### Looking for the strain along [001] under uniaxial stress that gives TiTaWSi6 (P2) the wanted volume per atom

Looking for the strain along [001] under uniaxial stress that puts the volume per atom of TiTaWSi6 (P2) at 13.99 Å³ to within 0.03 Å³, using PET-OMat-S calculations in UPET. The available settings are limited to -3, -1.5, 0, +1.5 and +3 %, and the answer must be sought among these.

Run 1 at +3 % gives 14.41 Å³. With the value too high and knowing that stretching a crystal usually gives it more volume, we step over to +1.5 %. That run gives 14.27 Å³. Drawing a straight line through the last two points puts the target near −1.5 %. So next is −1.5 %: 13.98 Å³. −1.5 % does it, with 13.98 Å³. That is three runs in total.